## Finding a crystal with a given band gap among crystals of space group P6_3mc

Which of 8 crystals of space group P6_3mc comes to a band gap of 6.1 eV, within 0.2 eV, is found by calculating the candidates one after another with r2SCAN in the unnamed plane-wave code.

For each of the candidates, the volume per atom is known from previous calculations:

| candidate | volume per atom (Å³) |
|---|---|
| GaN | 11.4 |
| AlN | 10.4 |
| ZnS | 19.6 |
| CdSe | 28.9 |
| NaFeN | 12.4 |
| SnO | 21.6 |
| H4NF | 10.1 |
| ZnO | 11.8 |

Among crystals of space group P6_3mc, a larger volume per atom has mostly gone together with a smaller band gap in earlier results, and the search makes use of this.

First in line is H4NF, with a result of 6.6 eV. To bring the value down toward the target, we take ZnO, with a larger volume per atom of 11.8 Å³. Its result is 1.2 eV. A straight line through the last two results puts the target at a volume per atom of about 10.3 Å³. Of the candidates left, AlN comes nearest (10.4 Å³), and it gives 4.7 eV. That is where the search ends without a match. Judging by the results so far and the rule that guided the search, the crystal we are after should have a volume per atom between 10.1 Å³ and 10.4 Å³, yet none of the candidates not yet tried falls in that range. The closest result, 6.6 eV, came from H4NF.